### Finding the thickness of a film with (010) faces that gives Ga3AlAs4 (Cm) a set ionisation energy

The aim is to find the thickness of a film with (010) faces that gives Ga3AlAs4 (Cm) an ionisation energy of 5.722 eV, to within 0.020 eV. We run calculations with HSE06@PBE in GPAW 26.7.0 to find it. The structures used here come from an earlier relaxation with PBE. Only the following settings are possible for the runs: 4.1, 6.1, 8.2 and 10.2 Å.

We begin with a run at 6.1 Å. It gives 5.477 eV. That is too low. To find out which way to go, we make a second run at 10.2 Å. The result is 5.404 eV. The last step moved away from the target. We try 4.1 Å instead, on the other side. This gives 5.730 eV. This is within the tolerance of the target, so the search ends.